### Pressure and the volume per atom of MgSiO3 (Cmcm)

The aim was to find the pressure at which the volume per atom of MgSiO3 (Cmcm) reached 7.93 Å³, within 0.01 Å³. Each run was an HSE06 calculation in VASP. The calculations could be set up only at the following settings: 0, 1.5, 3 and 4.5 GPa.

At 0 GPa, the first result was 8.08 Å³. The value so far was too high. Since pressure lowers the volume per atom, the next run used 1.5 GPa, which gave 8.03 Å³.

A straight line through the last two runs reached the target at about 4.5 GPa. The nearest available setting was 4.5 GPa, which gave 7.93 Å³. Since this lay within the tolerance, the search was complete.